**Screening of lead-doped crystals by change in volume per atom**

Calculations with PET-OMAD-S in UPET 0.3.1 were made, one candidate at a time, to find which of 13 lead-doped crystals had a change in volume per atom of 2.48 % within 0.10 %. Each candidate's distance to the site's neighbours, known from previous calculations, is shown in the table below.

| candidate | crystal structure | defect | mean distance to neighbours (Å) |
|---|---|---|---|
| InAlSb2 | R3m | Pb-doped, cell of 28 atoms | 2.94 |
| Al2Ga3SbAs4 | R3m | Pb-doped, cell of 30 atoms | 2.73 |
| MgCu4Sn | F-43m | Pb-doped, cell of 24 atoms | 2.95 |
| AlGaSbAs | R3m | Pb-doped, cell of 28 atoms | 2.83 |
| Ba5Ga5Sn | P-6m2 | Pb-doped, cell of 44 atoms | 3.49 |
| Ca3Rh4Sn13 | Pm-3n | Pb-doped, cell of 40 atoms | 3.34 |
| Li2ZnCdF6 | R3 | Pb-doped, cell of 40 atoms | 2.34 |
| SnTe | I4/mmm | Pb-doped, +1% biaxial strain in the (001) plane, cell of 32 atoms | 3.20 |
| LiInO | Cmmm | Pb-doped, −0.8% biaxial strain in the (110) plane, cell of 24 atoms | 2.30 |
| La2Sb | I4/mmm | Pb-doped, cell of 30 atoms | 3.41 |
| RuBiO3 | R3c | Pb-doped, cell of 30 atoms | 2.57 |
| GaInN2 | P-4m2 | Pb-doped, −0.5% biaxial strain in the (001) plane, cell of 32 atoms | 2.18 |
| Sb4Te3S3 | P1 | Pb-doped, cell of 30 atoms | 3.05 |

Earlier results for lead-doped crystals showed that those with a larger distance to the site's neighbours mostly had a smaller change in volume per atom. This guided the choice of candidates.

For Pb-doped Li2ZnCdF6, the first candidate, the change in volume per atom came out as 7.39 %.

The value was above the target. A larger distance to the site's neighbours was needed, and Pb-doped La2Sb, at 3.41 Å, gave 0.45 %.

Drawing a straight line through the last two results gave a distance to the site's neighbours of about 3.10 Å. Pb-doped Sb4Te3S3, at 3.05 Å, was closest among those left and gave 0.97 %.

The value was below the target. A smaller distance to the site's neighbours was needed, and Pb-doped Al2Ga3SbAs4, at 2.73 Å, gave 2.45 %.

Its result matched 2.48 % within the tolerance, which made it the crystal looked for.